Among 12 crystals of space group Pmm2, I look for a shear modulus of 30.9 GPa within 1.0 GPa. Each candidate is calculated in turn with EAM in LAMMPS. I start from the mean nearest-neighbour distance values of the candidates, known from earlier calculations and collected in the following table.

```
candidate	mean nearest-neighbour distance (Å)
FeNi6Pt	2.4638
Co4Ni3Cu5	2.4964
Ag2AuPd	2.8149
Co6NiPd	2.5002
Ag7Au	2.8599
NiPd2Pt	2.6413
CoNiPd2	2.5714
Fe3Ni4Pd4Pt	2.5459
CoCu5AgPt	2.5427
Fe8Co4NiPd3	2.5311
Fe2Co3Ni2Pd	2.5097
Co4NiCu5Pt2	2.5058
```

Among crystals of space group Pmm2, a larger mean nearest-neighbour distance has mostly gone with a lower shear modulus in earlier results, and I rely on this to choose among the candidates.

A first calculation for Fe2Co3Ni2Pd yields 51.3 GPa. Since the value is too high, the next candidate should have a larger mean nearest-neighbour distance. I take Ag2AuPd (2.8149 Å), which yields 38.1 GPa. Too high. A crystal with a larger mean nearest-neighbour distance comes next, namely Ag7Au at 2.8599 Å, which gives 31.4 GPa. This crystal is the one sought, as its value is close enough to 30.9 GPa to meet the tolerance.